**Which of the crystals that contain aluminium has the maximum zone-centre phonon frequency without LO shift I was after**

Which of 11 crystals that contain aluminium has a maximum zone-centre phonon frequency without LO shift of 859.0 cm⁻¹, within 20.0 cm⁻¹? I worked through them one at a time with PET-MAD-S 1.6+D3(BJ) calculations in UPET. From earlier calculations I already had the bulk modulus of each candidate:

| candidate | bulk modulus (GPa) |
|---|---|
| Y5AlAs6 (P-6m2) | 61.56 |
| Al3Ga3WO12 (R3) | 227.59 |
| Al2Ga3InSb6 (Cm) | 49.62 |
| AlGa2In3Se3S3 (Cm) | 33.07 |
| Sc3Al4InN8 (R-3m) | 229.18 |
| Al2BP2N (P3m1) | 121.13 |
| GaAlAs2 (P3m1) | 69.84 |
| AlGaAg2Se4 (I-4) | 56.41 |
| Y5AlP6 (P-6m2) | 69.01 |
| Al4GaP5 (Imm2) | 82.34 |
| AlGa2InSb4 (P3m1) | 49.19 |

In earlier results for crystals that contain aluminium, the ones with a higher bulk modulus mostly had a higher maximum zone-centre phonon frequency without LO shift, which is what I used here.

For Y5AlP6, my first candidate, the maximum zone-centre phonon frequency without LO shift is 383.4 cm⁻¹.

That is too low. The next candidate has a higher bulk modulus. It is Al3Ga3WO12, at 227.59 GPa, and it gives 891.9 cm⁻¹.

Since the value is too high, the next choice is Al4GaP5, whose bulk modulus is lower at 82.34 GPa. The result is 458.5 cm⁻¹.

To bring the value up, Al2BP2N is chosen for its higher bulk modulus (121.13 GPa). Result: 852.9 cm⁻¹.

So this crystal is the answer, after four runs.